# Screening crystals that contain silver by effective electron mass

This search looks for an effective electron mass of 0.63 mₑ, within 0.02 mₑ, among 10 crystals that contain silver. Each candidate is calculated in turn with r2SCAN in the unnamed code. Previous calculations provide the band gap for all candidates. The table below collects them.

| candidate | structure | band gap (eV) |
|---|---|---|
| La2GaAg3O6 | C2/m | 2.35 |
| CdAg2GeSe2S2 | Fmm2 | 0.54 |
| GaCd2AgSe2S2 | Fmm2 | 1.18 |
| AlGaAg2S4 | I-4 | 2.04 |
| Al6Ag2As3PTe4 | Fmm2 | 1.09 |
| AlAgSiTe4 | I-4 | 1.51 |
| AgHgAsTe3 | Cc | 1.01 |
| BaAg2O2 | I4_1/amd | 2.17 |
| Cu2AgC3S3N3 | Cm | 2.40 |
| CuAg2SeC3S2N3 | Cm | 2.25 |

The choice of candidates follows a trend in earlier results for crystals that contain silver. There, a larger band gap mostly comes with a larger effective electron mass.

AlGaAg2S4 is calculated first. The result is 0.22 mₑ.

Since the value is below the target, we try Cu2AgC3S3N3, with a larger band gap of 2.40 eV. This gives 0.62 mₑ.

The search is complete after two runs, as this crystal meets the target within the tolerance.